## Picking a crystal by its formation energy among crystals that contain gallium

Out of 8 crystals that contain gallium, we want the one with a formation energy of -1.3129 eV/atom, within 0.0300 eV/atom. Candidates are calculated in turn with PBEsol, using VASP.

For each candidate, the mean nearest-neighbour distance is already known from earlier calculations, as listed here.

| candidate | structure | mean nearest-neighbour distance (Å) |
|---|---|---|
| Sc6Al3Ga2BN12 | P31m | 1.8942 |
| AlGa2P2N | Imm2 | 2.1592 |
| AlGaIn3P5 | R3m | 2.4304 |
| GaIn3Sb3P | Cm | 2.6350 |
| Ga2Cu4O7 | P6_3/mmc | 1.9273 |
| ScGaTe2H2 | Pmm2 | 2.2160 |
| Al3GaInP5 | R3m | 2.3768 |
| Ga7SbAs2P4 | Cm | 2.3843 |

In earlier results for crystals that contain gallium, the formation energy was mostly higher where the mean nearest-neighbour distance was larger. This tells us which candidate to try next.

Starting with Al3GaInP5, we get -0.4459 eV/atom. Too high. We move to a smaller mean nearest-neighbour distance and take Sc6Al3Ga2BN12, with 1.8942 Å, which gives -1.3177 eV/atom. So this crystal is the one we were looking for.